Among 11 crystals of two elements, we look for one with a band gap of 4.049 eV, within 0.200 eV. The band gap is calculated with HSE06+D3(BJ) in VASP 6.6.1 for one candidate after another. The atomic positions and cell shapes come from an earlier relaxation with r2SCAN+D3(BJ).

The table below lists the mean atomic mass of each candidate, which is already known.

| candidate | mean atomic mass (u) |
|---|---|
| InSe (P-6m2) | 96.90 |
| HfTe2 (R-3m) | 144.56 |
| SO2 (Aea2) | 21.35 |
| BSe (P-3m1) | 44.89 |
| TiS2 (R3m) | 37.33 |
| TaSe2 (CdI2 type) | 112.96 |
| ZrSe2 (CdI2 type) | 83.06 |
| GaTe (NiAs type) | 98.66 |
| As2S3 (P2_1/c) | 49.20 |
| BeS (zinc blende) | 20.54 |
| InSe (R3m) | 96.90 |

We let earlier results for crystals of two elements guide the choice. In those, a higher mean atomic mass mostly came with a smaller band gap.

Starting with As2S3, we obtain 2.746 eV. This is too low, so we turn to a crystal with a lower mean atomic mass: BeS, whose mean atomic mass is 20.54 u. It gives 4.069 eV. This value is within the tolerance, so this crystal is the one we wanted.